The question is which of 10 crystals of space group P3m1 that contain nitrogen reaches an elastic constant C44 of 73 GPa, with a tolerance of 5 GPa. Candidates are calculated individually with PET-MAD-S 1.6 in UPET 0.3.1. Earlier calculations provide the formation energy of all candidates. They are collected in the table below.

| candidate | formation energy (eV/atom) |
|---|---|
| AlGaIn4N6 | -0.3822 |
| Ti2MoCN2 | -1.2517 |
| ScGa5N6 | -0.8483 |
| Ga2SbAsN2 | 0.2273 |
| In6SbAs3N2 | -0.0232 |
| ZrWMo4N6 | -0.6173 |
| Sc2GaN3 | -1.4700 |
| Al5GaP2N4 | -0.9739 |
| Hf2WCN2 | -1.0088 |
| TaNb2CN2 | -1.0766 |

The candidates are crystals of space group P3m1 that contain nitrogen. For such crystals of space group P3m1 that contain nitrogen, earlier results link a higher formation energy with a lower elastic constant C44 in most cases. The choice relies on this link.

The first candidate is ScGa5N6, with an elastic constant C44 of 58 GPa. The value falls short of the target, so the search moves to a lower formation energy. Al5GaP2N4, at -0.9739 eV/atom, gives 72 GPa. The value falls inside the tolerance. This is the crystal the search was for.